# Tuning the mean nearest-neighbour distance of MgAl2O4 (spinel) by biaxial strain in the (001) plane

To find the biaxial strain in the (001) plane at which MgAl2O4 (spinel) had a mean nearest-neighbour distance of 1.9160 Å, within 0.0007 Å, a series of PBEsol calculations was run in VASP. Only the settings -1.5, -1, -0.5 and 0 % were available for the runs.

The first value obtained, at 0 %, was 1.9262 Å.

At this stage the result was too high. It is known that stretching a crystal usually moves its atoms apart, so the search moved to −1 %. There the value was 1.9162 Å. That value was close enough to 1.9160 Å, and no further runs were made. In total the search took two runs.